### The biaxial strain in the (001) plane that brings GaAs (zinc blende) to a chosen density

At what biaxial strain in the (001) plane does the density of GaAs (zinc blende) reach 5.40 g/cm³, within 0.01 g/cm³? Calculations with r2SCAN in VASP answer the question. Runs were possible at a fixed set of values, namely -2, -1, 0, +1 and +2 %.

At -1 %, the first calculation yields 5.34 g/cm³.

The value stands too low at this point. Because stretching a crystal usually lowers its density, the right move is clear. The search goes to -2 %. There it finds 5.40 g/cm³. This result is close enough to the target of 5.40 g/cm³. The search is over after two runs.